Finding the share of As replaced by P that gives AlAs (zinc blende) a chosen Young's modulus

The task is to find the share of As replaced by P at which AlAs (zinc blende) has a Young's modulus of 117 GPa. A result within 1 GPa counts. We use PBEsol in VASP. Runs are possible at 0, 25, 50, 75 and 100 %, and at no other setting.

Run one, at 25 %, gives 104 GPa. The result lies below the target. One run gives no direction, so we test 50 %. That gives 108 GPa.

The last step went the right way, but not far enough. So we go further, to 100 %. It gives 117 GPa. That meets the tolerance. No further runs are needed.